### Dependence of the bulk modulus of SrCl2 (fluorite) on pressure

The question is which pressure brings the bulk modulus of SrCl2 (fluorite) to 41.70 GPa, within 0.40 GPa. It is answered by PET-OMAD-S calculations carried out with UPET. Runs are available at 0, 0.5, 1 and 1.5 GPa and at no intermediate or further settings.

The first calculation is done at 1.5 GPa and gives 45.23 GPa. The first run used a setting at one end of the available range, and the result was too high. Only settings on one side are therefore left, and 0.5 GPa was run next. It gave 38.18 GPa. A straight line through the last two runs reaches the target at about 1.00 GPa. The nearest available setting is 1 GPa, which gives 41.79 GPa. The result is within the tolerance, which ends the search. In total, three runs were needed.